The question here is at which strain along [0001] under uniaxial stress the mean nearest-neighbour distance of ZnCdSeS (P3m1) reaches 2.4155 Å, within 0.0004 Å. Calculations with LDA in CP2K 2026.2 answer it. Keep in mind that we can only run the calculations at -2.4, -1.6, -0.8 and 0 %, so the answer has to be one of those settings.

The first run, at 0 %, gives 2.4213 Å. The current result is too high, and stretching a crystal usually moves its atoms apart. Putting those two together, the next setting to try was -1.6 %. It gave 2.4156 Å. Since this is within the tolerance, the search is finished, with two runs in total.